I need the biaxial strain in the (001) plane at which W3MoO12 (P4) has a maximum zone-centre phonon frequency without LO shift of 1025.8 cm⁻¹, with a tolerance of 1.0 cm⁻¹. To find it I ran MACE-MPA-0 calculations in MACE 0.3.16 at several settings. My runs are limited to -1.5, -0.75, 0, +0.75 and +1.5 %.

Starting point: -1.5 %, with a result of 1030.4 cm⁻¹. The first run was at the end of the setting range, and its value was too high. With only one direction left, I moved to -0.75 %, which gave 1025.6 cm⁻¹. That is within tolerance, so I stopped there. An interpolation between the runs puts the exact value of 1025.8 cm⁻¹ at about -0.781 %.